The task is set for Ta3NbN4O4 (Cm). At which biaxial strain in the (100) plane does its mean nearest-neighbour distance come to 1.9614 Å, within 0.0008 Å? Calculations with SevenNet-l3i5 in SevenNet are used to answer this. The runs are limited to -3, -2, -1 and 0 %.

First, -3 % is tried. It gives 1.9450 Å. The present value is too low. The side to search is set by a known relation: stretching a crystal usually moves its atoms apart. Accordingly -1 % is used. It yields 1.9560 Å. From a linear estimate, the target is expected near 0.0 %. So 0 % is used, as the closest setting. The result is 1.9616 Å. The tolerance is met, so no further runs are needed.